This page records a search among 12 crystals of space group Cmmm for a Debye temperature of 135.22 K (tolerance 10.00 K). Each candidate was calculated individually with MACE-MPA-0 as implemented in MACE 0.3.16.

The volume per atom of each candidate is known from earlier calculations and is listed in the table below.

```
candidate   volume per atom (Å³)
HfSn3Se8                    26.8
In3CoNi2                    17.6
TaSO                        15.5
Fe5CuPt2                    13.1
ZnFe5                       12.1
TaTeO                       18.8
Ba2CaNb3O9                  13.9
MgZnO2                      12.8
NaLiBi2O6                   13.7
TaSeO                       16.8
ScAsO4                      11.0
MnFe2Ni5                    11.3
```

The selection is guided by earlier results for crystals of space group Cmmm: in these, a larger volume per atom mostly goes with a lower Debye temperature.

The value obtained for ScAsO4, the starting candidate, is 667.30 K.

To lower the result, a candidate with a larger volume per atom is needed. HfSn3Se8, at 26.8 Å³, gives 136.93 K.

This crystal meets the target within the tolerance and is the one sought.